I search for the biaxial strain in the (111) plane that gives SrO (rock salt) a density of 5.024 g/cm³, within 0.007 g/cm³. The runs use PBEsol in VASP. Keep in mind that the setup allows -1, -0.5, 0, +0.5 and +1 % and nothing else.

The first result, at 0 %, is 5.086 g/cm³. So far the value comes out too high. I choose +1 % next because stretching a crystal usually lowers its density, and it gives 5.020 g/cm³.

That is within the tolerance, and the search stops here. By interpolation between the runs, the value would be exactly 5.024 g/cm³ at about +0.939 %.